Identifying, among crystals of space group I-42m, a crystal with a given density of states near the Fermi level

Which of 9 crystals of space group I-42m comes to a density of states near the Fermi level of 0.256 states/eV per atom, within 0.010 states/eV per atom, was determined through successive r2SCAN calculations in GPAW, one candidate per run.

The table below lists the candidates together with their volume per atom, taken from earlier calculations.

| candidate | volume per atom (Å³) |
|---|---|
| KScNb2O6 | 12.1 |
| Cu2HgPbS4 | 22.3 |
| KLaNb2O6 | 12.9 |
| In2CdGeBi4 | 36.5 |
| Cu3AsSe4 | 21.5 |
| KYNb2O6 | 12.5 |
| CoCu2SnSe4 | 22.7 |
| KNb2BiO6 | 12.9 |
| CaRu2PbO6 | 11.9 |

Earlier results for crystals of space group I-42m show that those with a larger volume per atom mostly have a lower density of states near the Fermi level, and this trend guided the choice.

For CaRu2PbO6, the first crystal calculated, the density of states near the Fermi level is 0.290 states/eV per atom.

Too high a value calls for a larger volume per atom, so KLaNb2O6, with 12.9 Å³, follows and gives 0.282 states/eV per atom.

The result lies above the target, and the search moves to a larger volume per atom. For Cu3AsSe4 (21.5 Å³) the calculation yields 0.255 states/eV per atom.

This crystal is therefore the one that was sought, and the search ended there.